# Finding the strain along [010] under uniaxial stress that gives NiPtSiGe (P2_1/m) the wanted volume per atom

We want to find the strain along [010] under uniaxial stress at which NiPtSiGe (P2_1/m) has a volume per atom of 14.191 Å³, within 0.010 Å³. The runs are done with r2SCAN in the unnamed code. Keep in mind that calculations are available only at -1.5, 0, +1.5 and +3 %, so the answer has to be one of these settings.

At 0 %, the first calculation yields 14.255 Å³.

So far the result is too high. Recall that stretching a crystal usually gives it more volume. Following that, we try -1.5 % next and obtain 14.187 Å³.

That is close enough to the target of 14.191 Å³, and the search ends after two runs.